The biaxial strain in the (001) plane at which MgCl2 (rutile) attains a given minimum direct gap

The biaxial strain in the (001) plane is sought at which MgCl2 (rutile) has a minimum direct gap of 5.711 eV, within 0.010 eV, using calculations with SCAN in VASP 6.6.1. Runs could be performed at -2, -1, 0, +1 and +2 % and at no other settings.

The initial run at +2 % yields 5.487 eV. The first run, at the extreme end of the available settings, gives a value below the target, so only the settings on one side remain. The next is +1 %, which gives 5.532 eV. Drawn through the last two runs, a straight line meets the target at about -3.0 %. The next run is at -2 %, the nearest setting, and gives 5.707 eV. This is close enough to the target, and three runs suffice.